We want to know at which strain along [11-20] under uniaxial stress the minimum direct gap of BN (P6_3/mmc) comes to 3.56 eV, allowing a deviation of 0.01 eV. Calculations with rev-vdW-DF2 in VASP give the answer. Keep in mind that the settings are fixed in advance. Only -2.4, -1.2, 0, +1.2 and +2.4 % can be used.

The search begins with a run at -1.2 %, which gives 3.54 eV. We are below the target, but one run cannot tell us the direction. A second run at +1.2 % gives 3.48 eV. Following a straight line through the last two points, the target should lie near -2.0 %. So the next run is at -2.4 %, the closest setting, and gives 3.56 eV. Since this is close enough to 3.56 eV, the search is complete.